# Searching crystals of space group R-3 for a wanted band gap

We search 13 crystals of space group R-3 for one with a band gap of 3.433 eV, allowing 0.200 eV either way. Each candidate is calculated on its own, with r2SCAN in GPAW. A different method, PBEsol, was used earlier to relax the crystal structures. Before we start, the table shows the known mean atomic mass of every candidate.

| candidate | mean atomic mass (u) |
|---|---|
| Na2SnTeO6 | 38.8 |
| Ba2TaBiO6 | 76.1 |
| Sr2TaAlO6 | 47.9 |
| Al2O3 | 20.4 |
| LiAsF6 | 24.5 |
| MgHfB2O6 | 32.0 |
| CsNbF6 | 42.5 |
| MgGeO3 | 29.0 |
| Li8ZrO6 | 16.2 |
| CsSbF6 | 46.1 |
| Sb3Se8 | 90.6 |
| MgMoF6 | 29.3 |
| ZrAg2WO6 | 58.7 |

For crystals of space group R-3, a higher mean atomic mass mostly goes with a smaller band gap, as earlier results show. That helps us decide which candidate to try.

The first candidate is LiAsF6, which gives 6.212 eV. Since the result is too high, the next candidate should have a higher mean atomic mass. We take Sr2TaAlO6 (47.9 u) and get 4.177 eV. The linear estimate from the last two results is a mean atomic mass of about 56.5 u. Among those left, ZrAg2WO6 is nearest at 58.7 u, and its result is 1.671 eV. This search ends without finding the crystal we wanted. According to the results so far and the rule we used to choose candidates, its mean atomic mass should lie between 47.9 u and 58.7 u. None of the untried candidates has a mean atomic mass in that range. Over all three runs, the closest result was the one for Sr2TaAlO6, at 4.177 eV.